# Setting the density of Ti8C5 (R-3m): a search over biaxial strain in the (0001) plane

The question is which biaxial strain in the (0001) plane brings the density of Ti8C5 (R-3m) to 4.90 g/cm³, within 0.01 g/cm³. Calculations with GFN1-xTB in tblite answer it. The available settings are limited to -2.25, -1.5, -0.75 and 0 %.

The first run, at 0 %, gives 4.78 g/cm³. The value is too low. Since stretching a crystal usually lowers its density, the next setting is -1.5 %, which gives 4.86 g/cm³. From a straight line through the two latest results, the target is expected near -2.25 %. At -2.25 %, the nearest setting available, the result is 4.90 g/cm³. This is within tolerance. The search ends.